Matching a target minimum direct gap among crystals that contain sulfur

Calculations with G0W0@PBEsol in VASP were made for one candidate after another, to find among 9 crystals that contain sulfur one with a minimum direct gap of 2.426 eV within 0.100 eV. Structural relaxation had been carried out earlier with a different method, PBEsol. For all candidates, the mean atomic mass had been known in advance:

| candidate | structure | mean atomic mass (u) |
|---|---|---|
| MgS | rock salt | 28.2 |
| Zn2Cd2SeS3 | P3m1 | 66.3 |
| KLiS | P4/nmm | 26.0 |
| KSbS2 | C2/c | 56.2 |
| LiS | P6_3/mmc | 19.5 |
| ZnS | zinc blende | 48.7 |
| KInS2 | R-3m | 54.5 |
| ScCuS2 | P3m1 | 43.2 |
| MgS | P6_3mc | 28.2 |

For crystals that contain sulfur, earlier results showed that the minimum direct gap was mostly smaller where the mean atomic mass was higher. The search made use of this. The search started with MgS (rock salt), for which the result was 5.181 eV. The value lay above the target. Zn2Cd2SeS3, with a higher mean atomic mass of 66.3 u, was calculated next and gave 2.105 eV. This was too low, so a crystal with a lower mean atomic mass came next: KSbS2, with 56.2 u. It gave 2.438 eV. This crystal met the tolerance, and the search stopped after three runs.